The task is to find, among 11 crystals that contain tellurium, one whose mean nearest-neighbour distance is 2.8800 Å within 0.0100 Å. Calculations use r2SCAN+rVV10 in the unnamed code, one crystal at a time.

The mean atomic mass of each candidate is already known:

```
candidate          mean atomic mass (u)
WSnTeS3 (P2_1/m)                  87.72
Bi2TeSe2 (R-3m)                  140.70
Y2Bi2Te3S3 (Pm)                  107.48
As4Te3S3 (R3m)                    77.87
Sc2Ge2Te4Se (Cm)                  91.62
Sc3SbTe3Se3 (Pm)                  87.63
Ga2Fe2Te5 (P-3m1)                 98.79
Sb2TeSeS (P2/m)                   96.43
Bi3SbTe3Se3 (Pm)                 136.84
GeBi2Te4 (R3m)                   143.00
VCrTe4 (P-3m1)                   102.22
```

Guide for crystals that contain tellurium, from earlier results: a higher mean atomic mass mostly comes with a larger mean nearest-neighbour distance. The first candidate is Bi2TeSe2. Its mean nearest-neighbour distance comes out at 2.9434 Å. Too high. Next comes Bi3SbTe3Se3, with a lower mean atomic mass of 136.84 u, giving 2.9012 Å. Above the target. A lower mean atomic mass is tried with Y2Bi2Te3S3 (107.48 u), which gives 2.8026 Å. Outcome: no match. The results and the search rule set a window for mean atomic mass from 107.48 u to 136.84 u. No untried candidate lies in the window. The closest result was 2.9012 Å, for Bi3SbTe3Se3.